# Searching crystals that contain gallium for a wanted shear modulus

We look for a shear modulus of 22.5 GPa, within 2.0 GPa, among 10 crystals that contain gallium, calculating one candidate at a time with PET-OMAD-S in UPET.

We start from the formation energy values of the candidates, which come from earlier calculations:

| candidate | formation energy (eV/atom) |
|---|---|
| GaIn4SbAs4 (I-4m2) | −0.1698 |
| Ti6Ga2B (P-62m) | −0.4658 |
| GaIn4N5 (Imm2) | −0.1031 |
| Ga2In5As7 (R3m) | −0.2087 |
| AlGa3Bi4 (R3m) | 0.0719 |
| AlGaIn4Sb6 (P3m1) | −0.0716 |
| Al3GaIn2N6 (Cm) | −0.8138 |
| AlGa3SbAs3 (Pmm2) | −0.2595 |
| Y5GaN6 (P-6m2) | −1.4497 |
| Ga7As3P4 (Cm) | −0.3594 |

For crystals that contain gallium, earlier results suggest that the shear modulus is mostly lower when the formation energy is higher. We let this guide the search.

The calculation for Y5GaN6, the first candidate, gives 43.5 GPa.

Since the value is too high, the next candidate has a higher formation energy: Al3GaIn2N6 with −0.8138 eV/atom, giving 84.6 GPa.

The rule of thumb fails for Al3GaIn2N6: its result moved away from the target. The formation energy is not the whole story, so we go on. To come down, we choose AlGa3Bi4, whose formation energy is higher, at 0.0719 eV/atom. Its result is 16.9 GPa.

Fitting a straight line to the last two points suggests a formation energy of about −0.0014 eV/atom. The candidate closest to that is AlGaIn4Sb6 (−0.0716 eV/atom): 21.4 GPa.

That is close enough to the target of 22.5 GPa, so this crystal is the answer.